**Which of the crystals that contain arsenic has the transverse speed of sound we want**

Out of 15 crystals that contain arsenic, we look for one with a transverse speed of sound of 2.230 km/s, within 0.080 km/s, and compute the transverse speed of sound one candidate at a time with r2SCAN in the unnamed plane-wave code.

We already know the mean atomic mass of every candidate, so we list it here:

```json
[
  {"candidate": "In3AsN2 (I-4m2)", "mean atomic mass (u)": 74.57},
  {"candidate": "InAs (zinc blende)", "mean atomic mass (u)": 94.87},
  {"candidate": "AlIn2AsP2 (Cm)", "mean atomic mass (u)": 65.58},
  {"candidate": "In2BiAs (P-4m2)", "mean atomic mass (u)": 128.39},
  {"candidate": "In2SbAs (Pmm2)", "mean atomic mass (u)": 106.58},
  {"candidate": "AlInAsP (P3m1)", "mean atomic mass (u)": 61.92},
  {"candidate": "In2SbAs (P-4m2)", "mean atomic mass (u)": 106.58},
  {"candidate": "In2BAsP2 (Cm)", "mean atomic mass (u)": 62.89},
  {"candidate": "In4BiAs3 (P-43m)", "mean atomic mass (u)": 111.63},
  {"candidate": "In4Bi3As (P-43m)", "mean atomic mass (u)": 145.14},
  {"candidate": "Al3AsN2 (I-4m2)", "mean atomic mass (u)": 30.65},
  {"candidate": "Ga3AsN2 (I-4m2)", "mean atomic mass (u)": 52.02},
  {"candidate": "Al6SbAsP4 (C222)", "mean atomic mass (u)": 40.21},
  {"candidate": "Ga6SbAsP4 (C222)", "mean atomic mass (u)": 61.58},
  {"candidate": "AlInSbAs (P3m1)", "mean atomic mass (u)": 84.62}
]
```

If we look at earlier results for crystals that contain arsenic, a higher mean atomic mass mostly comes with a lower transverse speed of sound. We choose the next candidate with that in mind. First up is AlInAsP. It comes out at 2.971 km/s. Since we're above the target, we try InAs, with its higher mean atomic mass of 94.87 u. It gives 2.279 km/s. This crystal meets 2.230 km/s, and we need to look no further.